Searching crystals that contain iron for a given formation energy

The search covers 10 crystals that contain iron. For each candidate, the unnamed code calculates the formation energy with PBE. The target is -0.584 eV/atom, with a tolerance of 0.020 eV/atom. The search uses the known mean atomic mass of each candidate, given below.

```
candidate      structure  mean atomic mass (u)
FeCo3B2             Fmm2                  42.4
Fe3Co5              Pmm2                  57.8
FeAgSnSb          Pmn2_1                 101.0
MnFe2Co             Imm2                  56.4
VFeB2               Amm2                  32.1
GaTlFe2Co4          R-3m                  77.7
Fe2CoPt             Immm                  91.4
Fe2WB3              C2/m                  54.7
LaMnFeIr2As12        P-1                  90.2
FeCoNi              P3m1                  57.8
```

In earlier results for crystals that contain iron, the mean atomic mass and the formation energy mostly rise together. Candidates with a higher mean atomic mass are therefore expected to have a higher formation energy. This guides the choice.

The first candidate is FeAgSnSb. Its formation energy comes out as 0.209 eV/atom. This result is too high. The next candidate therefore has a lower mean atomic mass. It is VFeB2, with a mean atomic mass of 32.1 u. Its result is -0.576 eV/atom. This crystal meets the tolerance. The search among candidates is complete.